# Mean nearest-neighbour distance of crystals of two elements: search for a target value

Among 14 crystals of two elements, one with a mean nearest-neighbour distance of 2.001 Å (tolerance 0.040 Å) is sought. Each candidate is calculated in turn at the PBE level in GPAW 26.7.0.

Candidates and their known mean atomic masses:

```json
[
  {"candidate": "TaSi (rock salt)", "mean atomic mass (u)": 104.52},
  {"candidate": "YTl3 (Cu3Au type)", "mean atomic mass (u)": 175.51},
  {"candidate": "SnO2 (P3_221)", "mean atomic mass (u)": 50.24},
  {"candidate": "Cu2Te (F-43m)", "mean atomic mass (u)": 84.90},
  {"candidate": "YAl2 (cubic Laves)", "mean atomic mass (u)": 47.62},
  {"candidate": "TaSi2 (fluorite)", "mean atomic mass (u)": 79.04},
  {"candidate": "HfSe2 (fluorite)", "mean atomic mass (u)": 112.14},
  {"candidate": "RhO2 (rutile)", "mean atomic mass (u)": 44.97},
  {"candidate": "MoGe (WC type)", "mean atomic mass (u)": 84.29},
  {"candidate": "SiGe (P2_1/m)", "mean atomic mass (u)": 50.36},
  {"candidate": "Li2Pt (P6/mmm)", "mean atomic mass (u)": 69.65},
  {"candidate": "SiSn2 (P3m1)", "mean atomic mass (u)": 88.50},
  {"candidate": "Ge3C (P2_1/m)", "mean atomic mass (u)": 57.48},
  {"candidate": "TiNi (CsCl type)", "mean atomic mass (u)": 53.28}
]
```

The selection uses a trend from earlier results for crystals of two elements: where the mean atomic mass is higher, the mean nearest-neighbour distance is mostly larger.

For TiNi, the first candidate, the calculated mean nearest-neighbour distance is 2.607 Å. Too high. Moving to a lower mean atomic mass, the next run is YAl2 (mean atomic mass 47.62 u), with a result of 2.944 Å. With YAl2 the deviation increased, against the expected trend. The mean atomic mass alone does not account for the result, so further runs follow. Since the value is above the target, RhO2 is chosen next for its lower mean atomic mass of 44.97 u. It yields 1.974 Å. The result matches the target, which identifies this crystal as the one sought and ends the search.